**A crystal with the wanted maximum zone-centre phonon frequency without LO shift among crystals of space group P-6m2**

Goal: find a crystal among 11 crystals of space group P-6m2 with a maximum zone-centre phonon frequency without LO shift of 451 cm⁻¹ ± 20 cm⁻¹. Each candidate gets its own MACE-MPA-0 run in MACE 0.3.16. For each candidate, the mean nearest-neighbour distance from earlier calculations is as follows.

| candidate | mean nearest-neighbour distance (Å) |
|---|---|
| KYCr2O6 | 2.0798 |
| Cu3Ru | 2.5709 |
| BaCaMn2O6 | 2.1068 |
| TaWSb2 | 2.7559 |
| Al2Ni7Ge2 | 2.3817 |
| La2HfTe2N2 | 2.5786 |
| ScAl2Sb3 | 2.8561 |
| Mn4AlGaC2 | 2.1205 |
| CdGeAs4C2 | 2.4210 |
| CaMg4Sc | 3.1105 |
| CaAlGe | 2.7319 |

For crystals of space group P-6m2, previous results show the maximum zone-centre phonon frequency without LO shift is mostly lower where the mean nearest-neighbour distance is larger. We use this to pick the next candidate.

First candidate: Cu3Ru. Its maximum zone-centre phonon frequency without LO shift comes out at 224 cm⁻¹. Too low. Going to a smaller mean nearest-neighbour distance, I picked Mn4AlGaC2 (2.1205 Å), which gives 488 cm⁻¹. The result is above the target, so the next candidate should have a larger mean nearest-neighbour distance. Al2Ni7Ge2 has 2.3817 Å and comes out at 375 cm⁻¹. Nothing found after three runs. The goal was 451 cm⁻¹, and the results point to a mean nearest-neighbour distance somewhere between 2.1205 Å and 2.3817 Å. No candidate left to try sits in that range. The nearest value came from Mn4AlGaC2, with 488 cm⁻¹.